For CuAg2Sn (Pmn2_1), I searched for the biaxial strain in the (100) plane that brings the in-plane stress to -0.62 GPa ± 0.10 GPa. All runs used MACE-MPA-0 in MACE. Only the settings -1.6, -0.8, +0.8 and +1.6 % are open to me for calculations.

Starting point: -1.6 %, result -1.28 GPa.

So far the result is too low. It is known that more stretching needs more tensile stress. On that basis I continued with +0.8 %, which gave 0.59 GPa.

A straight line through the last two runs reaches the target at about -0.75 %. The nearest available setting is -0.8 %, which gave -0.62 GPa.

The result lies within the tolerance of the target, so no further runs are needed.